Finding the pressure that gives La2Al6AuPt (Cm) a chosen lattice parameter b

For La2Al6AuPt (Cm), we search for the pressure that gives a lattice parameter b of 4.3414 Å within 0.0030 Å. The calculations use PBE in VASP 6.6.1. The available settings are 0, 1, 2 and 4 GPa, and no others.

Our first run uses 0 GPa and returns 4.3752 Å. The current result is too high. It is known that pressure usually shortens the lattice parameters. The search accordingly steps to 1 GPa, where the value becomes 4.3575 Å. A linear estimate from the last two runs places the target near 1.9 GPa. We run at 2 GPa, the closest setting available, and obtain 4.3405 Å. This is close enough to the target of 4.3414 Å, which ends the search after three runs.